Using rev-vdW-DF2 in VASP, I search for the pressure at which the minimum direct gap of SnBr4 (P2_1/c) equals 1.912 eV, within 0.030 eV. I can only run the calculation at the following settings: 0, 2, 4 and 6 GPa.

A run at 4 GPa comes first, and it yields 1.782 eV. This falls short of the target. To learn which way the value moves, I need a second run, and at 2 GPa I get 1.924 eV. That is close enough to the target of 1.912 eV, and I stop after two runs. An interpolation between the runs suggests that exactly 1.912 eV corresponds to about 2.17 GPa.